## Search among crystals of space group Amm2 that contain nickel for a given density of states near the Fermi level

Goal: find one of 9 crystals of space group Amm2 that contain nickel with a density of states near the Fermi level of 0.57 states/eV per atom, within 0.01 states/eV per atom. Candidates are calculated one by one with AM05 in VASP.

For each candidate, the mean nearest-neighbour distance is known from earlier calculations. The table shows these values.

| candidate | mean nearest-neighbour distance (Å) |
|---|---|
| TaAl2CoNi2 | 2.49 |
| TiAl2CoNi2 | 2.46 |
| Al3CoNiCu | 2.47 |
| Al3NiCuRu | 2.52 |
| LiGaNi3Cu3 | 2.47 |
| LiNi3Cu3Sn | 2.50 |
| Al3NiCuRh | 2.51 |
| LiNi3Cu3Ge | 2.48 |
| NbAl2CoNi2 | 2.49 |

In earlier results for crystals of space group Amm2 that contain nickel, the mean nearest-neighbour distance and the density of states near the Fermi level mostly move in opposite directions. A larger mean nearest-neighbour distance points to a lower density of states near the Fermi level. This guides the search.

We start with LiNi3Cu3Sn. It gives 0.49 states/eV per atom. Too low. We pick a candidate with a smaller mean nearest-neighbour distance, TaAl2CoNi2 (2.49 Å). The result is 0.57 states/eV per atom. The search is complete. This is the crystal it was looking for.